### Finding the pressure that gives Cr (bcc) a chosen product of resistivity and mean free path

The product of resistivity and mean free path of Cr (bcc) is to be brought to 5.63 ×10⁻¹⁶ Ω m², within 0.01 ×10⁻¹⁶ Ω m², by a suitable choice of pressure. The calculations use PBEsol in VASP. Calculations can be run only at the settings 0, 3, 6 and 9 GPa, so the answer has to be taken from among these values.

The first run, at 0 GPa, gives 5.70 ×10⁻¹⁶ Ω m². The search began at the edge of the available settings, where the result came out too high. This leaves one direction open, and the run with 3 GPa gives 5.63 ×10⁻¹⁶ Ω m². The target, 5.63 ×10⁻¹⁶ Ω m², is reached within the tolerance, so the search ends.